The aim is to find the shear strain between [001] and [110] at which the minimum direct gap of GaP (zinc blende) reaches 1.46 eV, to within 0.01 eV. This is answered with LDA calculations in FLEUR MaX-R8.1. The geometries used here are not relaxed with the same method as the properties. They come from an earlier relaxation with r2SCAN. It should be borne in mind that the workflow permits runs at 0, +1.5, +3 and +4.5 % alone.

At 0 %, the starting point, the result is 1.60 eV. The first run was made at one end of the range of settings, and its value came out too high. Only settings on one side of it therefore remain, so +1.5 % was run next, giving 1.54 eV. A straight line through the last two runs reaches the target at about +3.5 %. The nearest available setting is +3 %, which gives 1.46 eV. The result is within tolerance, which concludes the search.

All runs discussed in this section are collected in the table below, in chronological order.

```
strain (%),minimum direct gap (eV)
0,1.60
1.5,1.54
3,1.46
```